At what pressure does the volume per atom of InSbS4 (Cmmm) reach 21.57 Å³, within 0.10 Å³? To be settled by PET-OMAD-S calculations in UPET. Only 0, 2, 4, 6 and 8 GPa can be run, and nothing else is available.

First run at 0 GPa: 23.46 Å³. 4 GPa next, because the value is too high and pressure lowers the volume per atom. Result: 22.12 Å³. A straight line through the last two runs reaches the target at about 5.6 GPa. Nearest available setting is 6 GPa, which gives 21.61 Å³. That meets the target of 21.57 Å³ within tolerance. No further runs needed.